Surface energy across films with (010) faces that contain copper: search for a target value

We search 10 films with (010) faces that contain copper for a surface energy of 1.22 J/m², within 0.05 J/m², running EAM in LAMMPS on a single candidate at each step. Earlier calculations provide the following values of the mean nearest-neighbour distance for the candidates.

\begin{tabular}{lrrr}
\hline
candidate & crystal structure & film & mean nearest-neighbour distance (Å) \\
\hline
Co9Cu(010) & Amm2 & 6.3 Å & 2.4705 \\
TiAl4Cu(010) & Amm2 & 3.9 Å & 2.7303 \\
CoCu5Pt(010) & Cm & 5.2 Å & 2.4902 \\
NiCu2Pt(010) & C2/m & 6.6 Å & 2.4962 \\
TiCu2Mo(010) & Pmn2\_1 & 9.6 Å & 2.5784 \\
CoNiCu(010) & Imm2 & 8.8 Å & 2.4989 \\
CoCuAg2(010) & C2/m & 5.4 Å & 2.5581 \\
Al4Cu(010) & Immm & 7.7 Å & 2.6048 \\
NiCu3(010) & C2/m & 3.8 Å & 2.4981 \\
CuAu(010) & C2/m & 5.5 Å & 2.5830 \\
\hline
\end{tabular}

For films with (010) faces that contain copper, earlier results indicate that the mean nearest-neighbour distance and the surface energy mostly move in opposite directions. The search therefore picks candidates by their mean nearest-neighbour distance.

1. The first candidate is NiCu3(010), with a surface energy of 2.53 J/m².
2. The result lies above the target. We move to a larger mean nearest-neighbour distance and take TiAl4Cu(010) (2.7303 Å), which yields 1.19 J/m².

With this result, the crystal matches the target, and the search finishes.